The pressure is sought at which WSe2 (P6_3/mmc) has a density of 10.12 g/cm³ (tolerance 0.02 g/cm³). Runs are done with GFN1-xTB in tblite. The available settings are limited to 0, 0.5, 1, 1.5 and 2 GPa, and no runs are possible in between.

Run 1 at 0 GPa: 10.04 g/cm³. The result so far is too low, and pressure raises the density. On that basis the search continues with 1 GPa, which returns 10.22 g/cm³.

Fitting a straight line to the last two results puts the target near 0.44 GPa. A run at 0.5 GPa, the nearest available setting, yields 10.13 g/cm³. This agrees with the target within tolerance, which ends the search.